# On the volume per atom of crystals that contain zirconium and the search for a target value

Among 11 crystals that contain zirconium, we seek one with a volume per atom of 19.09 Å³ within 0.30 Å³. The volume per atom is calculated for one candidate at a time with MACE-MPA-0 in MACE. For every candidate, the mean atomic mass is available beforehand and is summarized in the table.

```
candidate    structure  mean atomic mass (u)
ZrTi3C4           Cmmm                  35.4
Zr2TiPdSi4          Pm                  56.1
LiZrTiBiO6          Cm                  45.1
ZrHfO4           P-4m2                  55.6
MgZrO3            P4mm                  32.7
Zr4CoIr3Sb4      P-43m                 124.0
ZrSiC2             R3m                  35.8
ZrTiO4            P2/c                  33.8
ZrHfNb2O8         C2/m                  48.6
ZrTiGe2O6         Amm2                  38.0
ZrZnAgC2         I-4m2                  57.7
```

Earlier results for crystals that contain zirconium show that those with a higher mean atomic mass mostly also have a larger volume per atom. This tendency guides the choice of candidates.

The search starts with ZrSiC2, which gives 13.44 Å³. The value lies below the target. The next candidate, ZrZnAgC2, has a higher mean atomic mass of 57.7 u and gives 19.23 Å³. Its result meets the target of 19.09 Å³, so this is the crystal that was looked for.